## Finding a crystal with a given effective electron mass among crystals of four elements

Using GPAW with RPBE, we calculate the effective electron mass of 12 crystals of four elements one at a time, until one reaches 0.553 mₑ within 0.030 mₑ. Before these calculations, the crystal structures were relaxed with PBEsol. The table below lists the band gap for each candidate, as known from earlier calculations.

```
candidate              band gap (eV)
SiGe4SnN8 (C2/m)                1.53
MgPb2SeS2 (P-3m1)               0.41
Ba2ZrHfO6 (Fm-3m)               3.44
Sc3GaIn2N6 (Pm)                 1.56
ZrSi2GeO8 (I-4m2)               1.61
SiGePbN4 (I2_12_12_1)           0.60
LiInH2F2 (R3m)                  2.32
ScAl2B3N6 (P31m)                3.59
ScAlBi2O6 (P-6m2)               1.33
TaNbAl2O8 (Cm)                  3.69
Mg2SiSnO6 (R3)                  3.72
GePbSeS (Pmn2_1)                0.44
```

Earlier results for crystals of four elements show that those with a larger band gap mostly have a larger effective electron mass. This guides the choice of candidates.

A first run on ZrSi2GeO8 yields 0.394 mₑ. Since the result falls short, the next pick has a larger band gap: LiInH2F2 at 2.32 eV, yielding 0.542 mₑ. The search is therefore over: this crystal meets 0.553 mₑ.